This entry seeks the pressure at which HfPbSO2 (P4/mmm) has a lattice parameter c of 5.037 Å. A deviation of 0.010 Å is accepted. The runs use PBE in CP2K. Runs are available only at the following settings: 0, 2.5, 5, 7.5 and 10 GPa.

Run one is at 0 GPa. It gives 5.189 Å. The value so far is too high. It is known that pressure usually shortens the lattice parameters. The next setting is chosen on the side this points to. That setting is 5 GPa. It gives 5.078 Å.

A linear estimate from the last two runs puts the target near 6.8 GPa. The run is made at 7.5 GPa, the closest setting. The result is 5.032 Å. The result at 7.5 GPa is 5.032 Å. This satisfies the target of 5.037 Å. The search took three runs.